# Which of the crystals that contain vanadium has the wanted mean nearest-neighbour distance

Among 14 crystals that contain vanadium, we look for one with a mean nearest-neighbour distance within 0.030 Å of 2.291 Å. Calculations with PET-OMat-S in UPET are run for one candidate at a time. We already know the mean atomic mass of each candidate. The values are these:

| candidate | structure | mean atomic mass (u) |
|---|---|---|
| V2CuAuS4 | P-6m2 | 61.3 |
| HfVF6 | Fm-3m | 42.9 |
| V2AsP | Amm2 | 51.9 |
| V2S5 | Pmmn | 37.5 |
| V3Pt | Pm-3n | 87.0 |
| VSiGe | I4mm | 50.6 |
| VPd2Pb | Heusler | 117.7 |
| Ti2VCN2 | I4mm | 31.1 |
| TiVO3 | R-3 | 29.4 |
| V5C2N3 | R-3m | 32.1 |
| Li2VSe2 | I222 | 44.6 |
| HfV3O8 | Cmmm | 38.3 |
| Ca2TaVO6 | P4/mmm | 40.8 |
| VP | NiAs type | 41.0 |

The choice is guided by earlier results for crystals that contain vanadium, in which a higher mean atomic mass mostly comes with a larger mean nearest-neighbour distance. The search starts with HfVF6, which gives 2.019 Å. The value falls short of the target, which points to a crystal with a higher mean atomic mass. V2CuAuS4 has 61.3 u, and its calculation gives 2.283 Å. No further crystals need to be checked, since this one is within the tolerance of the target.